The question was which of 15 crystals that contain tantalum has a band gap of 2.5 eV, to within 0.1 eV. I calculated the band gap for one candidate at a time with PBE+U in SIESTA.

Earlier calculations already give us the volume per atom for every candidate, listed here:

| candidate | structure | volume per atom (Å³) |
|---|---|---|
| YTaO4 | P-4m2 | 11.666 |
| TaVP2O10 | Cm | 12.645 |
| TaVO4 | P-4m2 | 10.275 |
| K2TaNbO6 | Fm-3m | 13.023 |
| ScTaO4 | P-4m2 | 10.793 |
| TaNbH2O6 | R3 | 9.189 |
| TaSbO5 | C2/m | 14.438 |
| TaNbCu2O6 | R3 | 11.431 |
| Ta3VO10 | Amm2 | 16.628 |
| TaNbO5 | Cmcm | 19.199 |
| Ta3VS10 | Amm2 | 28.200 |
| K2TaBiO6 | Fm-3m | 14.276 |
| TaNbO5 | C2/m | 14.122 |
| K2TaSbO6 | Fm-3m | 13.167 |
| K2TaNbO6 | R3m | 13.177 |

Among crystals that contain tantalum, a larger volume per atom usually goes with a smaller band gap, at least in earlier results. That steered which candidates I picked. The first candidate was TaNbO5 (Cmcm), with a band gap of 1.2 eV. Being below the target, this pointed towards a smaller volume per atom, so I took ScTaO4 next, with a volume per atom of 10.793 Å³, and got 2.5 eV. This crystal fits the target, so no further candidates needed checking.